**Finding the right biaxial strain in the (001) plane for a chosen density in In2PO5 (P-1)**

The aim is to find the biaxial strain in the (001) plane that gives In2PO5 (P-1) a density of 5.59 g/cm³, within 0.01 g/cm³. This is worked out with a series of calculations using MACE-MPA-0+D3(BJ) in MACE. Only -1.5, -1, -0.5 and 0 % are available as settings for the runs.

We start at −1.5 % and get 5.62 g/cm³. Physics gives a clear hint here, since stretching a crystal usually lowers its density. As the value so far is too high, the next step is −1 %, which yields 5.59 g/cm³. With this result inside the tolerance, the search is complete after two runs.